At which strain along [110] under uniaxial stress does the volume per atom of CdF2 (fluorite) come to 13.746 Å³, to within 0.007 Å³? This question is addressed through PET-OMat-S calculations carried out in UPET 0.3.1. Calculations can be carried out only at the following settings: -4.5, -3, -1.5 and 0 %.

The initial run was made at 0 % and produced 13.798 Å³. The value obtained so far is too high. Since stretching a crystal usually gives it more volume, the next run was made at -3 %, which gives 13.730 Å³. Since the target falls between the values obtained at -3 % and 0 %, an intermediate setting, -1.5 %, was chosen next. The result was 13.764 Å³. The search ends without a setting that satisfies the tolerance. The target of 13.746 Å³ falls between the results for the adjacent settings -3 % and -1.5 %, and both remain outside the tolerance. Of these, -3 % comes closest, giving 13.730 Å³. A straight line between the two results would reach the target at about -2.3 %.